Among 11 crystals that contain nickel, we searched for one with a formation energy of −1.24 eV/atom, within 0.08 eV/atom, calculating one candidate at a time with VASP 6.6.1 at the PBE+U level.

The table below gives the known mean atomic mass for all candidates.

| candidate | mean atomic mass (u) |
|---|---|
| Mn3NiCu2O8 (R-3m) | 34 |
| Gd3Al2Ni6 (Im-3m) | 80 |
| NiAg2Si2O6 (Fdd2) | 39 |
| NaLaNi6O8 (R-3) | 40 |
| Ti2MnNiO6 (R3) | 31 |
| TiAl2Ni3O8 (Pmc2_1) | 29 |
| BaCdNi4O8 (Imm2) | 44 |
| Sr2MnNiO5 (Ima2) | 41 |
| TlNiCuO2 (Pnma) | 72 |
| Gd4Ni13B4 (Cmmm) | 68 |
| MgNi3Ir4O12 (Im-3) | 58 |

In earlier results for crystals that contain nickel, crystals with a higher mean atomic mass mostly had a higher formation energy as well, which guides the selection here. For the first candidate, TlNiCuO2, the calculation gives −0.59 eV/atom. With the result above the target, we turned to Gd4Ni13B4, whose mean atomic mass of 68 u is lower, and found −0.35 eV/atom. This result for Gd4Ni13B4 goes against the rule of thumb, moving away from the target, and so the mean atomic mass cannot be all that matters. Being too high, this led us to a candidate with a lower mean atomic mass, namely BaCdNi4O8 (44 u), for which the calculation gives −1.23 eV/atom. This matches the target of −1.24 eV/atom within the tolerance, so this crystal is the one in question.